In this exercise, we look for the strain along [100] under uniaxial stress at which TiMo2SnS8 (C2/m) has a volume per atom of 20.847 Å³, to within 0.010 Å³. The calculations use MACE-MPA-0 in MACE 0.3.16. In this exercise, calculations are limited to 0, +0.75, +1.5 and +2.25 %.

The first run, at +0.75 %, gives 20.700 Å³.
So far the value is too low. Since stretching a crystal usually gives it more volume, the next run uses +1.5 %, which gives 20.775 Å³.
From a straight line through the last two points, the target should lie near +2.22 %. The closest setting we can use is +2.25 %, and there the result is 20.851 Å³.
We are within the tolerance now, so the search stops here after three runs.